# Finding the biaxial strain in the (10-10) plane that gives Ni (hcp) a target minimum optical phonon frequency

Using MEAM in LAMMPS 22 Jul 2025, we looked for the biaxial strain in the (10-10) plane at which the minimum optical phonon frequency of Ni (hcp) equals 158 cm⁻¹ to within 1 cm⁻¹. Because runs can only be done at -3, -2, -1 and 0 %, the question has to be settled at one of these settings.

Starting from -2 %, the result is 169 cm⁻¹. That is above the target. To see which way the value moves, we also ran at -3 % and obtained 174 cm⁻¹. Fitting a straight line through the two most recent results gives about +0.2 %, and the nearest setting, 0 %, yields 158 cm⁻¹. With that, the result sits within the tolerance of the target, and the search closes after three runs.